Which of 11 films with (100) faces has an ionisation energy of 2.0 eV, within 0.2 eV? We calculate the ionisation energy one candidate at a time with r2SCAN in the unnamed plane-wave code. The table below lists the band gap for each candidate, as known from earlier calculations.

```
candidate       crystal structure    film  band gap (eV)
Li2GeO3(100)               Cmc2_1   4.8 Å           4.44
Mg2ZnSe2S(100)             Cmc2_1  12.3 Å           3.25
Zn4TeSe2S(100)              I-42m  11.4 Å           1.05
Sr3SiO(100)                  Pnma   7.1 Å           0.33
Al4GaP5(100)                 Imm2   5.8 Å           0.70
MgZn2Te3(100)                Imm2   8.7 Å           2.61
Ba2Sr2P2O(100)             I4/mmm   9.6 Å           0.94
Ag2GeTeS2(100)               Imm2   6.2 Å           0.94
SiGeO4(100)                  Cmmm   9.2 Å           3.42
ZrHf3O8(100)                 Cmmm   6.8 Å           4.56
ScHfTaO6(100)              P4_2nm   7.2 Å           3.86
```

Guiding the search is a trend seen earlier in films with (100) faces, whose members with a larger band gap mostly show a higher ionisation energy. A first run on SiGeO4(100) yields 8.2 eV. Too high. Moving to a smaller band gap, we try Sr3SiO(100) (0.33 eV) and get 2.0 eV. The search is therefore over: this crystal meets 2.0 eV.